This section determines the pressure for which the transverse speed of sound of C (diamond) is 12.202 km/s within 0.008 km/s. All runs use PBEsol in VASP. Runs are available at 0, 4, 8 and 12 GPa and at no intermediate or further settings.

The first calculation is done at 0 GPa and gives 12.179 km/s.

With the first run at the edge of the range giving too low a value, the search could only move in one direction. 4 GPa was therefore used next and gave 12.220 km/s.

The results for the neighbouring settings 0 GPa and 4 GPa enclose 12.202 km/s, but both miss it by more than the tolerance. The search therefore finds no suitable setting. The closest value is 12.220 km/s for 4 GPa, and a straight line between the two results gives about 2.2 GPa.